# Selecting one of the films with (10-10) faces by its surface energy

The question here is which of 12 films with (10-10) faces has a surface energy of 0.4 J/m², to within 0.1 J/m². I calculated the surface energy of the candidates one after another with PBEsol, using Quantum ESPRESSO 7.5. From earlier calculations, I compiled the mean nearest-neighbour distance of all candidates, as listed below.

| candidate | crystal structure | film | mean nearest-neighbour distance (Å) |
|---|---|---|---|
| ZrTi2N3(10-10) | P-3m1 | 8.0 Å | 2.017 |
| TaN(10-10) | P-62m | 16.4 Å | 2.073 |
| CaAgP(10-10) | P-62m | 6.0 Å | 2.651 |
| Pb6Te5Se(10-10) | P-3m1 | 3.9 Å | 2.931 |
| HgTe(10-10) | wurtzite | 16.0 Å | 2.791 |
| AlP(10-10) | wurtzite | 10.0 Å | 2.322 |
| InNi(10-10) | P6/mmm | 12.0 Å | 2.556 |
| ZnSe(10-10) | wurtzite | 6.9 Å | 2.369 |
| CoCu(10-10) | NiAs type | 6.4 Å | 2.399 |
| Ti2NCl(10-10) | P-3m1 | 7.9 Å | 2.134 |
| TiNbAlC(10-10) | P-3m1 | 10.6 Å | 2.269 |
| NbCu(10-10) | NiAs type | 6.9 Å | 2.359 |

Among films with (10-10) faces, a larger mean nearest-neighbour distance has in earlier calculations mostly gone together with a lower surface energy, and I relied on this to choose the next candidate.

The first candidate was Ti2NCl(10-10), for which I obtained a surface energy of 0.9 J/m².

This is too high, so I turned to a crystal with a larger mean nearest-neighbour distance: TiNbAlC(10-10), whose mean nearest-neighbour distance is 2.269 Å. It gave 3.0 J/m².

For TiNbAlC(10-10) the value moved away from the target rather than toward it. The mean nearest-neighbour distance therefore does not account for everything, but I kept using it as a guide. With the result too high, I selected Pb6Te5Se(10-10), which has a larger mean nearest-neighbour distance of 2.931 Å. It yielded 0.5 J/m².

This matches the target of 0.4 J/m² within the tolerance, so the search ended here after three runs.